For 12 films with (110) faces, the electron affinity is calculated with r2SCAN in GPAW, candidate by candidate, until one reaches 2.338 eV within 0.100 eV. For each candidate, the band gap is already known from earlier calculations:

```
candidate     crystal structure             film  band gap (eV)
GaAs(110)           zinc blende           16.0 Å           1.22
MgSnAs2(110)              I-42d           10.8 Å           1.08
AlAs(110)           zinc blende           12.2 Å           1.39
SnC(110)            zinc blende  7.1 Å, H-capped           2.44
C(110)                  diamond  5.0 Å, H-capped           2.77
Cs2IBr(110)              P4/mmm            6.2 Å           4.43
TiRhAs(110)        half-Heusler            4.1 Å           0.46
Mg2Si(110)         antifluorite            4.5 Å           0.86
SnSeS(110)                 Imma           10.6 Å           0.85
CuBr(110)           zinc blende            8.1 Å           1.69
NbN(110)                 I4_1md            5.1 Å           0.26
CsTlICl(110)               P4mm           13.7 Å           3.41
```

Among films with (110) faces, a larger band gap mostly goes with a smaller electron affinity, according to earlier results. This guides the choice of candidates.

Calculation of Cs2IBr(110) comes first and gives 0.972 eV. The result lies below the target. Next is CsTlICl(110), whose band gap of 3.41 eV is smaller, and the calculation gives 1.761 eV. The linear estimate from the last two results is a band gap of about 2.66 eV. The closest remaining candidate is C(110), with 2.77 eV. It gives 0.760 eV. Contrary to the rule of thumb, C(110) lies further from the target, which shows that band gap alone does not decide. The search goes on. Since the value is below the target, a crystal with a smaller band gap is chosen next. This is AlAs(110), at 1.39 eV, and it gives 4.229 eV. The last two results define a straight line that meets the target at a band gap of about 2.14 eV. The nearest remaining candidate, SnC(110) at 2.44 eV, yields 2.277 eV. The value meets the target 2.338 eV within the tolerance, so this crystal is the result of the search.